For Fe2MoB4 (Immm), the strain along [001] under uniaxial stress giving a density of 7.370 g/cm³, within 0.005 g/cm³, was sought. The runs used PBEsol in VASP 6.6.1. Runs were available for -1.5, -0.75, 0, +0.75 and +1.5 %, and only for these.

The run at 0 % came first and yielded 7.344 g/cm³. It is known that stretching a crystal usually lowers its density. With the value too low, -0.75 % was chosen next and gave 7.370 g/cm³. The result lay within the tolerance of the target, so no further runs were made.